Aim: the biaxial strain in the (100) plane that brings the volume per atom of Co2AuSn (P4/mmm) to 13.89 Å³, within 0.03 Å³. Method: PBEsol in VASP. The protocol allows runs at -2, -1, 0, +1 and +2 % and at no other settings.

I start at 0 %. The result is 14.02 Å³.
So far the value is too high. It is known that stretching a crystal usually gives it more volume. I therefore choose -1 % as the next setting and obtain 13.87 Å³.
The result lies within the tolerance. I end the search after two runs.
Interpolating between the runs, I would expect exactly 13.89 Å³ at about -0.87 %.